Which biaxial strain in the (0001) plane brings the volume per atom of W4SeS7 (R3m) to 17.53 Å³, within 0.03 Å³? Calculations with PBE+D3(BJ), done in GPAW, settle this. Calculations can be done at -1, -0.5, 0, +0.5 and +1 % and at no other setting.

At 0 %, the first run gives 17.67 Å³. The value so far is too high. Since stretching a crystal usually gives it more volume, the next setting is -1 %. It gives 17.41 Å³. A straight line through the last two runs reaches the target at about -0.54 %. The nearest available setting is -0.5 %. It gives 17.54 Å³. This is close enough. The search stops.

All runs described above are given below, in order.

```
strain (%)  volume per atom (Å³)
0                          17.67
-1                         17.41
-0.5                       17.54
```